The aim here is to find the pressure at which RuSnAs2 (R3m) has a Fermi velocity of 4.518 ×10⁵ m/s, within 0.006 ×10⁵ m/s. The Fermi velocity was calculated with PBE in VASP. Runs could be performed only at 0, 0.5, 1 and 2 GPa.

The search begins at 1 GPa, with a result of 4.552 ×10⁵ m/s.

Because the value is too high and one run gives no direction, we made a second run at 2 GPa. This yields 4.610 ×10⁵ m/s.

A straight line through the last two runs reaches the target at about 0.41 GPa. The nearest available setting is 0.5 GPa, which gives 4.521 ×10⁵ m/s.

This is within the tolerance, so the search is complete.